To locate the biaxial strain in the (001) plane that brings the band gap of Si (diamond) to 0.247 eV (tolerance 0.020 eV), we carried out a series of PBE calculations with VASP. Calculations are available only at the following settings: -3, -2, -1 and 0 %.

The first setting, 0 %, gives a value of 0.615 eV. A value above the target at the limiting setting restricted the search to the settings on the opposite side. Accordingly, -2 % was chosen for the second run, and it gave 0.380 eV. The straight line through the last two points meets the target at roughly -3.1 %. We therefore ran -3 %, the nearest available setting, and obtained 0.258 eV. The tolerance is thus satisfied, and the search terminates after three runs.